Calculations with PBEsol+D3(BJ) in Quantum ESPRESSO 7.5 were used to find the shear strain between [100] and [001] at which the band gap of AlInAsP (Pmm2) came to 1.020 eV, to within 0.008 eV. Runs were available for 0, +1.5, +3 and +4.5 %, and only for these.

At +1.5 %, the starting point, the result was 1.000 eV. Since the result was too low and a single run gave no direction, a second run followed at +4.5 %. The result was 0.867 eV. The direction of the last step was wrong. A run at 0 %, on the other side, gave 1.021 eV. The search ended here, since the result was within the tolerance.